The search is among 12 crystals of space group P3m1. The target is an isotopically pure lattice thermal conductivity at 300 K of 16 W/(m K), within 1 W/(m K). Calculations are made singly, with PBEsol in the unnamed plane-wave code.

The table below gives the known mean atomic mass of every candidate.

```
candidate,mean atomic mass (u)
Hg3Se2S,132
In6SbP5,80
Ga4In2Sb3As3,92
Al6SbP5,37
MgCd3Te2Se2,97
Mg3Zn3Se2S4,46
Zn2CdTe3,104
Zn3CdSeS3,60
GaIn2SbAs2,95
InCuSe2,84
GaB2SbAs2,60
AlGaSbAs,73
```

For crystals of space group P3m1, earlier results indicate that a higher mean atomic mass mostly goes with a lower isotopically pure lattice thermal conductivity at 300 K. The candidates are chosen with this in mind.

A first calculation is made for In6SbP5. It gives 11 W/(m K). Too low a value is found. Next comes AlGaSbAs, whose mean atomic mass is lower, at 73 u. The result is 16 W/(m K). This is the crystal that was looked for, and the search ends.